Using PET-OMat-S in UPET, I searched for the pressure at which Sn (I4_1/amd) has a mean nearest-neighbour distance of 3.0521 Å, with a tolerance of 0.0030 Å. It should be said that runs could only be carried out at 0, 1, 2 and 3 GPa, and no intermediate settings were considered.

The search began with a run at 0 GPa, giving 3.0943 Å. It is known that pressure usually brings the atoms closer together. As the result up to this point was too high, this pointed towards 2 GPa, which gave 3.0535 Å. As this falls within the tolerance, no further runs were needed.